## Search among crystals that contain silicon for a given density

Which of 11 crystals that contain silicon has a density of 6.4 g/cm³, within 0.3 g/cm³? Candidates are calculated one after another with PBE, run in VASP.

The candidates, with their known mean atomic mass:

```json
[
  {"candidate": "AgRu3Si (Pm-3m)", "mean atomic mass (u)": 87.83},
  {"candidate": "Ta2Si2Ge (P-3m1)", "mean atomic mass (u)": 98.14},
  {"candidate": "SiSn5 (P-3m1)", "mean atomic mass (u)": 103.61},
  {"candidate": "Si3BTe2 (P4mm)", "mean atomic mass (u)": 58.38},
  {"candidate": "Y2Si2F (P4/mmm)", "mean atomic mass (u)": 50.60},
  {"candidate": "Si4P (P6/mmm)", "mean atomic mass (u)": 28.66},
  {"candidate": "AgSi2 (P4/mmm)", "mean atomic mass (u)": 54.68},
  {"candidate": "Si5Br2 (Pmmm)", "mean atomic mass (u)": 42.89},
  {"candidate": "Ti2TaSi3 (P6/mmm)", "mean atomic mass (u)": 60.16},
  {"candidate": "Ni3Si (Im-3m)", "mean atomic mass (u)": 51.04},
  {"candidate": "W4Si (P4/mmm)", "mean atomic mass (u)": 152.69}
]
```

The choice was guided by earlier results for crystals that contain silicon: where the mean atomic mass is higher, the density is mostly higher as well.

The search starts with Si5Br2, for which a density of 2.3 g/cm³ is obtained. The result is too low, so a crystal with a higher mean atomic mass is taken next: Ta2Si2Ge, with 98.14 u. It gives 9.7 g/cm³. The last two results, joined by a straight line, point to a mean atomic mass of about 73.50 u. Nearest among those left is Ti2TaSi3 (60.16 u), which gives 6.4 g/cm³. The crystal sought has been found.